So, for MgZnCu (Imma), we're looking for the biaxial strain in the (001) plane where the density comes out at 5.702 g/cm³, within 0.010 g/cm³. Each run is a PBEsol calculation in VASP 6.6.1. Our options for the calculation are -1.6, -0.8, 0, +0.8 and +1.6 %. Any answer has to be one of these.

We start at 0 % and get 5.758 g/cm³. With the value too high, and given that stretching a crystal usually lowers its density, the next setting to try is +0.8 %. It gives 5.701 g/cm³. That is within the tolerance, so we stop. To get exactly 5.702 g/cm³, interpolation between the runs suggests about +0.786 %.